For AgI (zinc blende) we ask which biaxial strain in the (001) plane gives a density of 5.512 g/cm³ within 0.008 g/cm³. The answer comes from a series of GFN1-xTB calculations carried out in tblite. We can only run the calculation at the following settings: -3, -1.5, 0, +1.5 and +3 %.

At -1.5 %, the starting point, the result is 5.462 g/cm³. At this point the value is too low. Recall that stretching a crystal usually lowers its density. Following this, we move to -3 %, which gives 5.510 g/cm³. This is close enough to 5.512 g/cm³, so the search is complete after two runs.